Which of 10 crystals of space group P3m1 has a longitudinal speed of sound of 4.718 km/s, within 0.090 km/s? The longitudinal speed of sound is calculated with PET-OMat-S in UPET, one candidate at a time.

Below, each candidate is listed with its mean atomic mass, which is known beforehand.

```
candidate,mean atomic mass (u)
Zn2HgTe3,119.0
CuAuSnBi,147.1
TaMoN,97.0
CoRhBiAs,111.4
VGaSnC,62.8
NiRhRu,87.6
Ni5Pt3Si4,82.6
Cd2TeS,96.1
FeCo4Ni3,58.5
Zn2BeSeS2,47.1
```

Among crystals of space group P3m1, a higher mean atomic mass mostly goes with a lower longitudinal speed of sound, according to earlier results. We use this to choose the next candidate.

We begin with Ni5Pt3Si4. Its longitudinal speed of sound comes out as 4.609 km/s.

To bring the value up, we pick a crystal whose mean atomic mass is lower: VGaSnC, at 62.8 u. The result is 4.670 km/s.

With 4.670 km/s, VGaSnC meets the target. In all, two runs were needed.